**Tuning the density of KNbO3 (cubic perovskite) by biaxial strain in the (110) plane**

For KNbO3 (cubic perovskite), the biaxial strain in the (110) plane is sought at which the density comes to 4.70 g/cm³, with a tolerance of 0.01 g/cm³. Each run uses PBEsol as implemented in CP2K. The available runs are restricted to the settings -2.25, -1.5, -0.75 and 0 %.

The search starts at 0 %, where the result is 4.65 g/cm³. The last value was too low. Because stretching a crystal usually lowers its density, the search continued at -1.5 %, where the value is 4.75 g/cm³.

Drawing a straight line through the two most recent results gives about -0.75 % for the target. The run at -0.75 %, the nearest available setting, gives 4.70 g/cm³. This lies within the tolerance, and the search is complete after three runs.

The runs described above are listed below in the order in which they were performed.

| strain (%) | density (g/cm³) |
|---|---|
| 0 | 4.65 |
| -1.5 | 4.75 |
| -0.75 | 4.70 |